## Which crystal fits? A target minimum direct gap among crystals that contain bismuth

There are 10 crystals that contain bismuth to choose from. We look for one with a minimum direct gap of 0.633 eV, within 0.050 eV. The minimum direct gap is calculated with r2SCAN+rVV10 in VASP, one candidate at a time. The atomic positions and cells had already been relaxed with rev-vdW-DF2.

We already have the mean atomic mass of each candidate. The table shows these values.

```
candidate          mean atomic mass (u)
GeBi2Te2S2 (R3m)                 115.70
YbGeBiCl (R3m)                   122.53
GeSnBi4Te8 (C2/m)                146.29
Ge2BiAsTe5 (P3m1)                118.57
AgBiSeCl2 (Cmcm)                  93.34
Bi2SO2 (R3m)                      96.40
GeBiSbTe4 (C2/m)                 130.54
Bi2SeO2 (R3m)                    105.79
AgBiCl2O (Cmcm)                   80.75
SnBiSbS4 (R3m)                    82.53
```

Earlier results for crystals that contain bismuth show a trend. Those with a higher mean atomic mass mostly have a smaller minimum direct gap. We use this to choose the next candidate.

We begin with Bi2SeO2, which gives 1.511 eV. The result is above the target. The next candidate should have a higher mean atomic mass. We take GeSnBi4Te8, whose mean atomic mass is 146.29 u. It gives 0.599 eV. The target of 0.633 eV is met by GeSnBi4Te8, with 0.599 eV. In total we made two runs.